**Locating a crystal with a set minimum direct gap among crystals that contain tin**

The minimum direct gap of 12 crystals that contain tin is calculated one candidate at a time, with BLYP in SIESTA, until one reaches 1.185 eV within 0.060 eV. Structures were relaxed beforehand with PBE.

Known mean atomic mass of the candidates:

```
candidate,structure,mean atomic mass (u)
Al2SnPbO6,R3,47.59
SrAl2SnO6,R3,35.63
MgSn5O6,P3m1,59.49
HfSn3F10,Pmmm,51.76
ScSnSe2I,I-4m2,89.70
NaScSn2O6,I-42m,40.14
SnC,P6_3mc,65.36
SiSnC2,P3m1,42.70
Zr3Sn3N8,R3,52.99
Sn2Pb3Se3S2,R-3m,116.01
BaAl2SnO6,R3,40.60
Al2GeSnO6,R3,34.13
```

Within crystals that contain tin, earlier results show mean atomic mass and minimum direct gap mostly moving in opposite directions, a higher mean atomic mass with a smaller minimum direct gap. This guides the search.

For SnC, the first candidate, the minimum direct gap is 0.852 eV. The value lies below the target, so Zr3Sn3N8 is chosen for its lower mean atomic mass, 52.99 u. It yields 1.179 eV. That is close enough to the target, and this crystal is the one looked for.